## Crystals that contain thallium with a chosen minimum direct gap

Question: which of 12 crystals that contain thallium has a minimum direct gap of 4.86 eV, within 0.20 eV? The minimum direct gap is calculated with rSCAN in GPAW, one candidate at a time. Before these calculations, the structures were relaxed with PBEsol. Candidates and their known mean atomic mass:

```json
[
  {"candidate": "InTlSe2 (I4/mcm)", "mean atomic mass (u)": 119.3},
  {"candidate": "LiTlSe2 (I-42d)", "mean atomic mass (u)": 92.3},
  {"candidate": "AlTlF4 (C2/c)", "mean atomic mass (u)": 51.2},
  {"candidate": "AlTlF4 (I4/mcm)", "mean atomic mass (u)": 51.2},
  {"candidate": "TlSnF3 (cubic perovskite)", "mean atomic mass (u)": 76.0},
  {"candidate": "Tl3AsS3 (R3m)", "mean atomic mass (u)": 112.0},
  {"candidate": "AlGaTlP3 (Imm2)", "mean atomic mass (u)": 65.7},
  {"candidate": "GaInTl2F6 (Fm-3m)", "mean atomic mass (u)": 70.7},
  {"candidate": "Cs2ScTlCl6 (Fm-3m)", "mean atomic mass (u)": 72.8},
  {"candidate": "InTl2BiF6 (Fm-3m)", "mean atomic mass (u)": 84.7},
  {"candidate": "TlCuO (Cmcm)", "mean atomic mass (u)": 94.6},
  {"candidate": "AlTlF4 (P4/mmm)", "mean atomic mass (u)": 51.2}
]
```

Earlier results for crystals that contain thallium show a trend. Those with a higher mean atomic mass mostly have a smaller minimum direct gap. This guides the choice. Start with Tl3AsS3. Result: 0.99 eV. Since the result is too low, the next candidate has a lower mean atomic mass. This is AlTlF4 (C2/c), with 51.2 u. Its result: 4.86 eV. The tolerance is met, so this is the crystal we wanted.